Search over share of Sr replaced by Na for a target distance to the site's neighbours in SrInAs (P3m1)

This section follows a search for the share of Sr replaced by Na that brings the distance to the site's neighbours of SrInAs (P3m1) to 3.065 Å, with a tolerance of 0.001 Å, based on PBEsol runs in GPAW 26.7.0. Runs are available at 0, 11.11, 16.67 and 25 % and at no other settings, which means the setting in question can only be one of these.

The initial run is made at 16.67 % and gives 3.041 Å. The result falls short of the target, and a second point is needed to tell which way to move. At 25 %, the value is 3.035 Å. The change took the value further from the target, so the next setting, 11.11 %, lies on the other side. It gives 3.058 Å. The result moved toward the target without reaching it, so the search goes on to 0 %, where the value is 3.065 Å. This satisfies the tolerance, and the search is complete.

The following table gathers these runs, ordered as they were performed.

| share replaced (%) | mean distance to neighbours (Å) |
|---|---|
| 16.67 | 3.041 |
| 25 | 3.035 |
| 11.11 | 3.058 |
| 0 | 3.065 |